Crystals that contain magnesium screened for density

The target is a density of 3.114 g/cm³, within 0.200 g/cm³. The candidates are 16 crystals that contain magnesium. They are calculated one after the other with r2SCAN in the unnamed plane-wave code. Already known for all candidates is the mean atomic mass, listed here:

| candidate | mean atomic mass (u) |
|---|---|
| MgTeH2O5 (C2/c) | 25.99 |
| Mg4VO5 (I4/m) | 22.82 |
| MgHfO3 (I4/mcm) | 50.16 |
| MgTl2As2 (R-3m) | 116.58 |
| Mg2ZnCdSe4 (P4/mmm) | 67.79 |
| Mg4Cu3O7 (R-3m) | 28.56 |
| Mg2GeSnSe6 (R3) | 71.38 |
| MgScCu2 (Heusler) | 49.09 |
| Mg2Cd (antifluorite) | 53.67 |
| MgCd2SnO4 (P3m1) | 53.98 |
| Mg2SeS (R3m) | 39.91 |
| SrMgCu2P2 (P-3m1) | 50.16 |
| MgO (R3m) | 20.15 |
| Mg6TeS5 (C2) | 36.14 |
| MgSiN2 (P3m1) | 20.10 |
| MgZn3Se4 (Cc) | 67.04 |

Among crystals that contain magnesium, those with a higher mean atomic mass mostly have a higher density. We use this trend to choose the next candidate.

1. The first candidate is SrMgCu2P2. Its density comes out at 4.710 g/cm³.
2. Above target. We move to a lower mean atomic mass and calculate Mg4VO5, at 22.82 u. This gives 3.998 g/cm³.
3. Too high. Next comes MgSiN2, whose mean atomic mass is lower at 20.10 u. Its result is 3.087 g/cm³.

This crystal is the one we were looking for. The search ends after three runs.